### Screening crystals of three elements for a given formation energy

Which of these 12 crystals of three elements has a formation energy of -1.1252 eV/atom, within 0.0700 eV/atom? We calculate the formation energy with PBE in the unnamed plane-wave code, one candidate at a time.

From earlier calculations we already know the mean nearest-neighbour distance of every candidate. These values are collected in the following table.

| candidate | mean nearest-neighbour distance (Å) |
|---|---|
| LaAg3Si2 (P6/mmm) | 2.769 |
| Al4GaP5 (Imm2) | 2.384 |
| Y3AlN4 (R-3m) | 2.343 |
| ZrWO5 (Amm2) | 1.920 |
| Hg4Te3Se (P-43m) | 2.797 |
| La6MgIn (Cm) | 3.411 |
| Ni2SiGe (Pmm2) | 2.361 |
| Fe2Ni2Mo (C2/m) | 2.444 |
| Ti2N2O (Cmc2_1) | 1.857 |
| NbVN2 (Cm) | 2.120 |
| Ge2SnTe3 (C2/m) | 3.026 |
| Al4Ni11Cu (Pm-3m) | 2.452 |

Earlier results for crystals of three elements show that those with a larger mean nearest-neighbour distance mostly have a higher formation energy. We use this to guide the choice.

Our first calculation is for ZrWO5, with a result of -2.5842 eV/atom.

Since we are below the target, we move to a larger mean nearest-neighbour distance. The candidate is LaAg3Si2 (2.769 Å), and it gives -0.1257 eV/atom.

From the last two results, a straight line suggests a mean nearest-neighbour distance of roughly 2.424 Å. Among the candidates still open, Fe2Ni2Mo is closest with 2.444 Å. It gives 0.0588 eV/atom.

The result for Fe2Ni2Mo moved away from the target, against the rule of thumb. So mean nearest-neighbour distance is not all that counts, and we carry on with the search. To bring the result down, we pick a crystal with a smaller mean nearest-neighbour distance, namely NbVN2 at 2.120 Å. The calculation gives -1.0935 eV/atom.

This crystal is the one we were looking for, since its result lies within the tolerance of the target.